### Searching crystals of space group Fmmm for a chosen Fermi velocity

Our task is to find a crystal. It should have a Fermi velocity of 3.2 ×10⁵ m/s, within 0.2 ×10⁵ m/s. The candidates are 11 crystals of space group Fmmm, and we calculate them one by one with PBEsol in FLEUR. Keep in mind how the structures were prepared. They were relaxed earlier with PBE.

Before starting, look at the mean atomic mass. The table gives it for all candidates.

```
candidate  mean atomic mass (u)
ZrNb2                        92
TiMo2                        80
GeSn                         96
TaMo2                       124
Ta2Mo                       153
WMo2                        125
Fe2Pd                        73
Fe2Co                        57
TaW2                        183
NbMo2                        95
W2Mo                        155
```

The mean atomic mass is a good guide here. For crystals of space group Fmmm, earlier results show that a higher mean atomic mass mostly means a higher Fermi velocity. We choose candidates with this in mind. Our first choice is TaW2. For it we obtain 7.6 ×10⁵ m/s. This result is too high. So we pick a crystal with a lower mean atomic mass. We choose GeSn, whose mean atomic mass is 96 u. It gives 9.1 ×10⁵ m/s. Here the rule of thumb fails. GeSn moved us away from the target. The mean atomic mass does not explain everything. We continue. As the last result was too high, the search moved to a lower mean atomic mass and took Fe2Pd (73 u), giving 3.3 ×10⁵ m/s. So this crystal matches the target of 3.2 ×10⁵ m/s. We can stop the search now.